For Ti3Co3SiGe2 (P-62m), the in-plane stress depends on the biaxial strain in the (0001) plane. The aim is to find the setting that gives −1.5 GPa within a tolerance of 0.1 GPa, and MACE-MPA-0 calculations in MACE are used for this. Calculations can be carried out at the following settings only: -1, -0.5, +0.5 and +1 %.

A first run is made at +0.5 %, and a value of 0.6 GPa is obtained. It is known that more stretching needs more tensile stress. With the current value too high, the setting is therefore moved to −1 %, and −1.5 GPa is obtained. The result agrees with the target within the tolerance, so the search is stopped after two runs.